The density of states near the Fermi level of CuW (P4/mmm) as the biaxial strain in the (001) plane is varied

Using Quantum ESPRESSO 7.5 and PBE, we look for the biaxial strain in the (001) plane at which the calculated density of states near the Fermi level of CuW (P4/mmm) equals 0.72 states/eV per atom, allowing a deviation of 0.01 states/eV per atom. Keep in mind that runs are available only at -3, -2, -1 and 0 %, so the answer has to be one of these values.

As a starting point we take 0 %, and the result is 0.81 states/eV per atom. Since the first run already sat at an end of the range and came out too high, the search can only move the other way. -2 % gives 0.71 states/eV per atom. This lies within the tolerance of the target, so the search ends here.